### The electron affinity across films with (11-20) faces and the search for a target value

The question: which of 11 films with (11-20) faces has an electron affinity of 4.64 eV, within 0.07 eV? The electron affinity is calculated with MS2 in GPAW 26.7.0, one candidate at a time. The crystal structures were relaxed beforehand with PBE.

Earlier calculations give the band gap of each candidate. The table lists these values.

| candidate | crystal structure | film | band gap (eV) |
|---|---|---|---|
| GaP(11-20) | wurtzite | 9.7 Å | 1.9 |
| Ga3SbAsP(11-20) | P3m1 | 6.2 Å | 0.4 |
| Li4IN(11-20) | R-3m | 5.8 Å | 2.0 |
| AlAs(11-20) | wurtzite | 16.2 Å | 1.9 |
| CaGa2As2(11-20) | R-3m | 4.0 Å | 1.2 |
| AlB2P3(11-20) | P3m1 | 8.5 Å | 0.8 |
| SrGa2H2(11-20) | P-3m1 | 4.4 Å | 0.4 |
| GaInSbAs(11-20) | P3m1 | 8.7 Å | 1.1 |
| AlGaPN(11-20) | R3m | 7.1 Å | 1.3 |
| B2PN(11-20) | R3m | 10.2 Å | 0.3 |
| Al2O3(11-20) | R-3 | 9.7 Å | 4.0 |

Earlier results on films with (11-20) faces help here. Where the band gap is larger, the electron affinity is mostly smaller. The next candidate is chosen on this basis.

First candidate: CaGa2As2(11-20), with an electron affinity of 2.98 eV. The result is too low. B2PN(11-20) has a smaller band gap, namely 0.3 eV. It comes out at 4.69 eV. The target was 4.64 eV. This crystal meets it, so the search stops here.